Which of the films that contain gold has the wanted surface energy?

This section looks for a crystal among 10 films that contain gold whose surface energy is 1.18 J/m², give or take 0.02 J/m². Candidates are calculated one by one with EAM in LAMMPS 22 Jul 2025. The mean nearest-neighbour distance of every candidate is already known from earlier calculations. The table below collects these values.

| candidate | crystal structure | film | mean nearest-neighbour distance (Å) |
|---|---|---|---|
| Cu3Au2(001) | C2/m | 5.6 Å | 2.53 |
| CoAu(110) | P4/mmm | 9.8 Å | 2.63 |
| Ag8Au(110) | I4/mmm | 18.2 Å | 2.85 |
| TiAu4(101) | I4/m | 13.5 Å | 2.79 |
| AgAu5(110) | C2/m | 5.4 Å | 2.69 |
| Ag2Au(10-11) | CdI2 type | 4.8 Å | 2.78 |
| AuPt(110) | P4/mmm | 6.0 Å | 2.71 |
| AgAu(10-11) | R-3m | 5.0 Å | 2.73 |
| Zr4CoAu(100) | I422 | 6.7 Å | 2.76 |
| Ag3Au2(10-11) | R-3m | 9.9 Å | 2.77 |

Among films that contain gold, earlier results indicate that the mean nearest-neighbour distance and the surface energy tend to move in opposite directions. This is used to guide the choice.

First up is CoAu(110), which gives 1.41 J/m². Since the result is above the target, the next candidate should have a larger mean nearest-neighbour distance. We pick AgAu(10-11) (2.73 Å), which gives 1.03 J/m². A linear estimate from the last two results points to a mean nearest-neighbour distance near 2.69 Å. The nearest remaining candidate is AgAu5(110), at 2.69 Å, which yields 1.16 J/m². This crystal fits the target of 1.18 J/m², which ends the search.